At which biaxial strain in the (0001) plane does ScAlGaInO6 (R3) have a volume per atom of 10.53 Å³, within 0.04 Å³? Calculations with MACE-MPA-0 in MACE provide the answer. It is worth keeping in mind that the runs are limited to a fixed set of settings, namely -3, -1.5, 0, +1.5 and +3 %.

The search begins at 0 %, where the value is 10.91 Å³. Our current result is too high. We know from physics that stretching a crystal usually gives it more volume. This points to -1.5 % as the next setting, and the calculation gives 10.72 Å³. From a straight line through the two latest points, the target should lie near -3.0 %. The closest setting available, -3 %, yields 10.53 Å³. The value of 10.53 Å³ at -3 % lies within the tolerance, so the search is complete after three runs.

Each run mentioned above appears in the table that follows, in the sequence in which it was carried out.

| strain (%) | volume per atom (Å³) |
|---|---|
| 0 | 10.91 |
| -1.5 | 10.72 |
| -3 | 10.53 |